**Search over pressure for a target mean nearest-neighbour distance in Zr (hcp)**

This section determines the pressure at which Zr (hcp) has a mean nearest-neighbour distance of 3.127 Å, within 0.003 Å, using LDA in SIESTA. Calculations can only be run at 0, 2, 4 and 8 GPa.

A first run at 8 GPa results in 3.065 Å.

Because pressure usually brings the atoms closer together, a value that is too low calls for a move toward 2 GPa. The run there gives 3.112 Å.

Drawing a straight line through the last two results puts the target near 0.1 GPa, so the next run is at 0 GPa. It gives 3.128 Å.

With this, the search is complete after three runs.